**Finding the biaxial strain in the (001) plane that gives Sc3InN4 (Pmm2) the band gap I want**

The aim is to locate the biaxial strain in the (001) plane for which the band gap of Sc3InN4 (Pmm2) comes to 1.35 eV within 0.01 eV, using PBE in the unnamed plane-wave code. Only 0, +1, +2 and +3 % are available as settings for the runs.

A first calculation at +3 % comes out at 1.30 eV. The first run used the setting at the very end of the range, and its result was too low, so the search continued with the settings on the only side left, beginning with +2 %. It gave 1.35 eV. This is close enough to the target of 1.35 eV, and the search ends after two runs.